Crystals that contain copper with a given formation energy

The search seeks, among 11 crystals that contain copper, one with a formation energy of 0.169 eV/atom to within 0.030 eV/atom, calculating each candidate in turn with r2SCAN in GPAW.

From earlier calculations, the candidates have the following mean nearest-neighbour distances.

| candidate | structure | mean nearest-neighbour distance (Å) |
|---|---|---|
| NbCu3S4 | P-43m | 2.3273 |
| LuAl8Cu4 | I4/mmm | 2.6114 |
| NaIn2CuTe2Se2 | C2 | 2.5838 |
| AlCuIr | Imma | 2.4672 |
| Al2CuRh | P4/mmm | 2.5778 |
| Al2CuAgTe4 | I-42m | 2.6170 |
| TiCu2 | Cmcm | 2.5669 |
| Ta3Cu | Cu3Au type | 2.8669 |
| Cu2H3BrO3 | R-3m | 1.3470 |
| Al3CuAg | Cm | 2.6468 |
| Cu6BiPS8 | F-43m | 2.2414 |

Earlier results for crystals that contain copper show that those with a larger mean nearest-neighbour distance mostly have a higher formation energy, which guides the choice of candidates.

The first calculation, of AlCuIr, yields −0.267 eV/atom.

To raise the result, Ta3Cu, with a larger mean nearest-neighbour distance of 2.8669 Å, is calculated next: 0.169 eV/atom.

The search ends here, as this crystal fulfils the requirement.